**Exercise: screening crystals that contain selenium by minimum direct gap**

Problem: among 10 crystals that contain selenium, find one with a minimum direct gap within 0.100 eV of 3.304 eV. Method: r2SCAN, in VASP 6.6.1, calculating one candidate after another.

We start from known values. The mean nearest-neighbour distance of each candidate has been calculated before, and the table shows the results.

```
candidate,mean nearest-neighbour distance (Å)
Li6SeS2 (I4/mmm),2.49
Cd5TeSe3S (Imm2),2.65
ZrSiSe4 (I4_1/amd),2.35
Cd3HgSeS3 (P3m1),2.57
Cd5HgSe3S3 (P3m1),2.58
ZnCd4Se5 (I-4m2),2.60
MgBeSe2 (P3m1),2.32
ZrTiSe4 (P-4m2),2.62
Na2CdSe2O6 (R-3m),1.89
CdCu2GeSe4 (I-4),2.44
```

We can be guided by a trend seen before in crystals that contain selenium: those with a larger mean nearest-neighbour distance mostly have a smaller minimum direct gap.

Starting with Cd5TeSe3S, we find a minimum direct gap of 0.902 eV. The result is below the target. The next candidate should have a smaller mean nearest-neighbour distance, so we take ZrSiSe4 (2.35 Å) and obtain 1.315 eV. This is too low, so we turn to a crystal with a smaller mean nearest-neighbour distance: Na2CdSe2O6, with 1.89 Å. It gives 4.438 eV. We are above the target, so we move to MgBeSe2, with a larger mean nearest-neighbour distance of 2.32 Å. Its result is 3.347 eV. Since this crystal meets the target, the search is finished after four runs.